We search 12 crystals of space group Imm2 for one with a band gap of 4.6 eV to within 0.1 eV. Candidates are calculated one after another using PBE0@PBE in GPAW. The geometries were taken from a preceding relaxation with PBE.

The mean atomic mass of each candidate is already known and is listed below.

```
candidate   mean atomic mass (u)
ZnCd2Se2S                     80
LaYAl2O6                      38
Mg2ZnCdO4                     36
Al2GaP3                       36
Ga5SbP4                       59
Al4GaAs2P3                    42
Si5Sn                         43
Ga3In2P5                      59
K2TaNbO6                      45
Zn4HgTe5                     110
YAl2InO6                      35
AlGa2SbAs2                    73
```

Earlier results for crystals of space group Imm2 show that those with a higher mean atomic mass mostly have a smaller band gap. This tendency guides the choice among the candidates.

A first calculation for Ga3In2P5 yields 2.3 eV. The result lies below the target. Moving to a lower mean atomic mass, we calculate YAl2InO6 (mean atomic mass 35 u) and find 4.5 eV. The search thus ends with this crystal, which meets the target within the tolerance.